The aim was to find the biaxial strain in the (001) plane for which Bi3SbTe6 (Pm) has a density of 7.46 g/cm³, to a tolerance of 0.01 g/cm³. Calculations were carried out with MACE-MPA-0+D3(BJ) in MACE. Runs are available at 0, +1.5, +3 and +4.5 % and at no other settings.

The search started at 0 %, where the value obtained was 7.54 g/cm³. The next setting, +3 %, was selected on physical grounds: the value so far was too high, and stretching a crystal usually lowers its density. This run gave 7.40 g/cm³. A linear estimate based on the last two runs places the target near +1.7 %. We therefore calculated at +1.5 %, the closest available setting, and obtained 7.46 g/cm³. The result is within the tolerance, and no further runs were needed. In total the search took three runs.